Locating the biaxial strain in the (0001) plane at which HfSe2 (CdI2 type) attains a target phonon-limited electron mobility at 300 K normal to the strained plane

The question addressed is which biaxial strain in the (0001) plane brings the phonon-limited electron mobility at 300 K normal to the strained plane of HfSe2 (CdI2 type) to 14.31 cm²/(V s), within 0.50 cm²/(V s). Answers are obtained from r2SCAN+D3(BJ) calculations carried out in VASP 6.6.1. The mobility also draws on other calculations: HSE06 bands from VASP, and GGA electron–phonon couplings from Quantum ESPRESSO. Calculations are available only at the following settings: -0.75, 0, +0.75 and +1.5 %.

The initial setting is 0 %. This gives 18.22 cm²/(V s). As the result exceeds the target and its dependence on the setting is not yet known, a second point is taken at +0.75 %, which gives 14.45 cm²/(V s). The target of 14.31 cm²/(V s) is thereby met within the tolerance, and the search stops here.